# A crystal with a target band gap among crystals that contain arsenic

The target is a band gap of 0.73 eV, within 0.03 eV, among 10 crystals that contain arsenic. Each candidate's band gap is calculated in turn with PW91 in GPAW 26.7.0.

Each candidate's mean atomic mass is known beforehand and listed here.

\begin{tabular}{lr}
\hline
candidate & mean atomic mass (u) \\
\hline
ScGaAsP (P3m1) & 55 \\
Ga4As3P (P3m1) & 67 \\
Al2GaSb2As (I-4m2) & 74 \\
Al2In2As3P (Amm2) & 67 \\
Ga5InAs3P3 (Pm) & 65 \\
GaIn3AsP3 (Pmm2) & 73 \\
Al4Sb2AsP (Pm) & 57 \\
SnAs (rock salt) & 97 \\
Al2Ga2AsP3 (Fmm2) & 45 \\
Mg6AsP3 (R-3m) & 31 \\
\hline
\end{tabular}

For crystals that contain arsenic, earlier results show a smaller band gap mostly in those with a higher mean atomic mass. The search follows this. The first candidate is Al2GaSb2As, with a band gap of 0.36 eV. Since the value is too low, the next choice is ScGaAsP, whose mean atomic mass is lower at 55 u. The result is 0.88 eV. A straight line through the last two results puts the target at a mean atomic mass of about 60 u. Of those left, Al4Sb2AsP comes nearest (57 u), and it gives 0.75 eV. So this crystal is the one that was wanted, and no further candidates need to be checked.